### Finding the strain along [001] under uniaxial stress that gives Na2Se (antifluorite) a chosen volume per atom

Using PBEsol in VASP, we look for the strain along [001] under uniaxial stress at which Na2Se (antifluorite) has a volume per atom of 25.94 Å³, give or take 0.04 Å³. The available settings are -3, -1.5, 0, +1.5 and +3 %. Calculations at any other setting cannot be requested.

Our first setting is -1.5 %. The result is 25.57 Å³.
The current value is too low. Since stretching a crystal usually gives it more volume, the next setting has to lie on the side that corrects this, which is +1.5 %. It gives 25.96 Å³.
Since this is close enough to 25.94 Å³, within the tolerance, no further runs are needed. The search took two runs in total.
If one interpolates between the runs, 25.94 Å³ itself falls at about +1.35 %.